## Finding the biaxial strain in the (001) plane at which C (diamond) has the desired strain normal to the plane

At what biaxial strain in the (001) plane does the strain normal to the plane of C (diamond) reach -0.433 %, within 0.040 %? This is determined by calculations with PBEsol in VASP 6.6.1. The runs are restricted to the settings -1.6, -0.8, +0.8 and +1.6 %. Intermediate values cannot be computed.

The search begins at -0.8 %, with a result of 0.213 %.

As a crystal that is stretched in a plane usually gets thinner across it, and the present result is too high, the setting +1.6 % lies on the appropriate side. Its run gives -0.419 %. The target is -0.433 %, and this result falls within the tolerance. The search ends after two runs.